At which biaxial strain in the (111) plane does the strain normal to the plane of BN (zinc blende) come to 0.07 %, within 0.02 %? This is answered with PBEsol in VASP. The calculations cover only the settings -1, -0.5, +0.5 and +1 %.

The search starts at +0.5 %. This gives -0.08 %. The result so far is too low. Since a crystal that is stretched in a plane usually gets thinner across it, the next setting is -1 %. It gives 0.17 %. A linear estimate from the last two runs puts the target near -0.40 %. The closest available setting is -0.5 %, which gives 0.08 %. That is within the tolerance, so no further run is needed.